Calculations with PBEsol in the unnamed code locate the uniaxial strain along z that brings the minimum direct gap of Li2S (antifluorite) to 4.06 eV, within 0.01 eV. Results are available solely for -3, -2.5, -2, -1.5, -1, -0.5, 0, +0.5, +1, +1.5, +2, +2.5 and +3 %.

Run one, at 0 %, gives 4.21 eV. The result exceeds the target, and a single run fixes no direction, so a trial at −1.5 % is made, giving 4.26 eV.

A straight line through the last two runs reaches the target at about +4.50 %, and the nearest available setting, +3 %, gives 4.03 eV. A linear estimate places the target at about +2.41 %. The run at the nearest setting, +2.5 %, yields 4.06 eV. The target of 4.06 eV is thus met within the tolerance.